This search looks for the pressure that brings the shortest interatomic distance of Sr3Ru2O7 (I4/mmm) to 1.906 Å. A deviation of up to 0.001 Å is accepted. All runs use PBEsol in the unnamed code. Calculations could be carried out at 0, 0.3, 0.7, 1.5 and 5 GPa and at no other settings.

A first calculation at 0 GPa returns 1.922 Å.

The result so far is too high. It is known that pressure usually brings the atoms closer together. The next run therefore uses 0.7 GPa. It gives 1.920 Å.

Fitting a straight line to the last two runs points to about 5.60 GPa. We take 5 GPa as the nearest option. The result is 1.906 Å.

The result falls within the tolerance. In total, the search took three runs.

Each run mentioned so far appears in the table below. Rows follow the order in which the runs were made.

| pressure (GPa) | shortest distance (Å) |
|---|---|
| 0 | 1.922 |
| 0.7 | 1.920 |
| 5 | 1.906 |